# Crystals with the half-Heusler structure: selection by minimum optical phonon frequency

Calculations with PBEsol in SIESTA 5.4.2, made for one candidate at a time, are used to identify which of 9 crystals with the half-Heusler structure has a minimum optical phonon frequency of 165.6 cm⁻¹, within 7.0 cm⁻¹.

Known from earlier calculations, the mean nearest-neighbour distance of the candidates is as follows.

```
candidate	mean nearest-neighbour distance (Å)
NiRuSi	2.368
VRuSi	2.458
KInSn	3.169
LiAgTe	2.807
TiNiSi	2.393
CaLiBi	3.102
TaRuSb	2.661
CaTlBi	3.214
VNiSi	2.351
```

Previous results show a trend within crystals with the half-Heusler structure: a larger mean nearest-neighbour distance mostly goes with a lower minimum optical phonon frequency. The search uses this to choose.

Calculation begins with KInSn, which gives 118.2 cm⁻¹. The value is below the target. Moving to a smaller mean nearest-neighbour distance, the search turns to CaLiBi (3.102 Å), which gives 169.1 cm⁻¹. With this value inside the tolerance, the search is complete after two runs.